Finding the share of S replaced by Se that gives BiSI (Pnma) a chosen lattice parameter c

Runs with r2SCAN in VASP are used to find the share of S replaced by Se that brings the lattice parameter c of BiSI (Pnma) to 10.77 Å, within 0.02 Å. The choice is limited to 0, 25, 50, 75 and 100 %, since runs are possible only there.

At 50 %, the first run gives 10.88 Å.

Too high, but a single run gives no direction. A second run at 25 % gives 10.77 Å. The result is within the tolerance, and no further run is needed.